**Finding the right biaxial strain in the (110) plane for a chosen band gap in HfTiO4 (P-42_1m)**

At what biaxial strain in the (110) plane does the band gap of HfTiO4 (P-42_1m) reach 2.356 eV, to within 0.007 eV? Calculations with PBE in CP2K 2026.2 answer the question. Any answer has to come from a short list, since runs are available at -2.4, -1.6, -0.8 and 0 % and nowhere in between.

We begin at 0 %, which yields 2.266 eV.

The search began at an extreme setting, and the result came out too low. That leaves settings on one side only. Trying −1.6 % next gives 2.358 eV.

Close enough to the target of 2.356 eV, that result ends the search.